This page records a search for the share of B replaced by Ga at which the volume per atom of BP (zinc blende) comes to 18.1 Å³, with a tolerance of 0.5 Å³. All runs use PBE in CP2K. Any answer must be taken from the settings that can actually be run, which are 0, 25, 50, 75 and 100 %.

A first calculation at 0 % yields 11.8 Å³.

The first run used the setting at one end of the range, and its value came out too low. That leaves only the settings on one side, so 50 % is tried next. It gives 16.0 Å³.

On a straight line through the two most recent points, the target would be met at about 75 %. The closest available setting, 75 %, gives 18.4 Å³.

This meets the target of 18.1 Å³ within the tolerance, so no further runs are needed.